## Picking out a crystal of wanted surface energy from films with (001) faces that contain antimony

We search 12 films with (001) faces that contain antimony for one with a surface energy of 1.021 J/m², within 0.030 J/m², computing candidates one by one with PET-MAD-S 1.6 in UPET.

Earlier calculations give the mean nearest-neighbour distance of each candidate, listed below.

```json
[
  {"candidate": "BiSb(001)", "crystal structure": "P2/m", "film": "12.8 Å", "mean nearest-neighbour distance (Å)": 2.935},
  {"candidate": "PtSbAs(001)", "crystal structure": "P2_13", "film": "15.6 Å", "mean nearest-neighbour distance (Å)": 2.542},
  {"candidate": "ZrSb(001)", "crystal structure": "P2_13", "film": "5.6 Å", "mean nearest-neighbour distance (Å)": 2.910},
  {"candidate": "NiSb2(001)", "crystal structure": "Pnnm", "film": "7.8 Å", "mean nearest-neighbour distance (Å)": 2.461},
  {"candidate": "Ru2Sb2TeS(001)", "crystal structure": "P2_1", "film": "12.0 Å", "mean nearest-neighbour distance (Å)": 2.456},
  {"candidate": "KSbS2(001)", "crystal structure": "C2/c", "film": "11.9 Å", "mean nearest-neighbour distance (Å)": 2.605},
  {"candidate": "ScSb(001)", "crystal structure": "rock salt", "film": "11.8 Å", "mean nearest-neighbour distance (Å)": 2.904},
  {"candidate": "PtSb2(001)", "crystal structure": "Pa-3", "film": "6.5 Å", "mean nearest-neighbour distance (Å)": 2.631},
  {"candidate": "Li9Bi2Sb(001)", "crystal structure": "Immm", "film": "7.0 Å", "mean nearest-neighbour distance (Å)": 2.749},
  {"candidate": "PdSbTe(001)", "crystal structure": "P2_13", "film": "10.0 Å", "mean nearest-neighbour distance (Å)": 2.674},
  {"candidate": "Li9BiSb2(001)", "crystal structure": "Immm", "film": "13.9 Å", "mean nearest-neighbour distance (Å)": 2.762},
  {"candidate": "InAu3Sb2(001)", "crystal structure": "I4/mmm", "film": "8.6 Å", "mean nearest-neighbour distance (Å)": 2.772}
]
```

The choice is guided by earlier results for films with (001) faces that contain antimony: where the mean nearest-neighbour distance is larger, the surface energy is mostly lower.

1. The first candidate is InAu3Sb2(001), with a surface energy of 0.205 J/m².
2. Too low. Moving to a smaller mean nearest-neighbour distance, we try NiSb2(001) (2.461 Å) and get 1.010 J/m².

NiSb2(001) meets the target with 1.010 J/m², after two runs.